The question here is at which thickness of a film with (101) faces the electron affinity of BaSrH4 (P4/mmm) reaches 2.77 eV, within 0.04 eV. It is answered with PBE calculations in Quantum ESPRESSO. For this question the available runs cover 3.5, 7.1, 10.6 and 14.1 Å only.

The search begins at 3.5 Å, where the result is 1.85 eV. The opening run sat at the end of the available range and fell short of the target. Only one direction is left to try, so 7.1 Å follows, with a result of 2.23 eV. That moved toward the target without reaching it. Going further, to 10.6 Å, gives 2.58 eV. Still short of the target after a step in the right direction, the next run goes on to 14.1 Å and gives 2.75 eV. The result lies within the allowed deviation from the target, so the search ends after four runs.